Which of 9 crystals that contain barium has a formation energy of -0.4135 eV/atom, within 0.1000 eV/atom? To find out, we calculate the formation energy for one candidate after another with PBE in VASP 6.6.1.

For each candidate, the volume per atom is known from earlier work, and the table below summarises it.

```
candidate     structure  volume per atom (Å³)
Ba6MgSc           P-6m2                  49.7
BaTi2SnO6          P4mm                  13.9
BaHfInSi2          Cmmm                  24.5
BaSrTi2O6            Cm                  12.9
Ba2TiVO6         P4/mmm                  12.7
Ba2SrTi2SnO9       Cmmm                  13.3
BaCoSi           P2_1/c                  25.1
BaSrZr2O6          Cmmm                  14.8
Ba3BiAs        P6_3/mmc                  44.3
```

Among crystals that contain barium, a larger volume per atom has mostly gone together with a higher formation energy in earlier results. We use this to choose the next candidate.

For Ba2TiVO6, the first candidate, the calculation yields -2.9018 eV/atom. Because the result is too low, we choose Ba3BiAs next, whose volume per atom of 44.3 Å³ is larger. Its value is -0.8343 eV/atom. Below target. A candidate with a larger volume per atom is taken: Ba6MgSc, volume per atom = 49.7 Å³, giving 0.1732 eV/atom. The search ends here without a match. Going by the results so far and the rule that guided the search, the crystal we are after should have a volume per atom between 44.3 Å³ and 49.7 Å³, but none of the candidates we have not yet tried falls in that range. The closest result came from Ba3BiAs, at -0.8343 eV/atom.